# Matching a target density among crystals of space group R3m

Target: a density of 5.0 g/cm³, within 0.1 g/cm³. Candidates: 10 crystals of space group R3m. Method: rev-vdW-DF2 in VASP, one calculation per candidate. The mean atomic mass of each candidate is already known and is listed below.

```
candidate    mean atomic mass (u)
WC                           97.9
NiPb3Te4                    148.8
AlBSbAs                      58.6
Ge4SnTe2S3                   76.1
ZrBeTeC                      60.0
SnPbAsP                     108.0
Mo4Se7S                      80.7
CuBiHN                       71.9
InTlGeI3Cl3                  97.7
Ti2Si3C5                     24.0
```

The choice is guided by a trend seen earlier for crystals of space group R3m: those with a higher mean atomic mass tend to have a higher density.

1. For the first candidate, NiPb3Te4, the calculated density is 7.9 g/cm³.
2. Above target. Next is WC, chosen for its lower mean atomic mass (97.9 u), and it gives 15.5 g/cm³.
3. Contrary to the rule of thumb, WC moved the result away from the target. Other factors besides mean atomic mass are at work, so the search continues. Going to a lower mean atomic mass because the value is too high: Ti2Si3C5, mean atomic mass 24.0 u, result 3.5 g/cm³.
4. Below target. Next is ZrBeTeC, chosen for its higher mean atomic mass (60.0 u), and it gives 6.0 g/cm³.
5. A straight line through the last two results puts the target at a mean atomic mass of about 45.6 u. Of the crystals left, AlBSbAs comes nearest, at 58.6 u, and gives 4.9 g/cm³.

This crystal fits the target, and the search ends here.